Target for this search: a minimum direct gap of 2.372 eV for CuI (P4/nmm), within 0.020 eV, set by choosing the number of layers. The runs are done with r2SCAN+D3(BJ) in VASP. For now, the runs are limited to the settings 1, 2, 3 and 5 layers.

The first run, at 1 layer, gives 2.636 eV.
Starting from an end setting gave a result that is too high. The search therefore proceeds in the one direction left open, to 2 layers, where the result is 2.364 eV.
Being within the tolerance, this result concludes the search.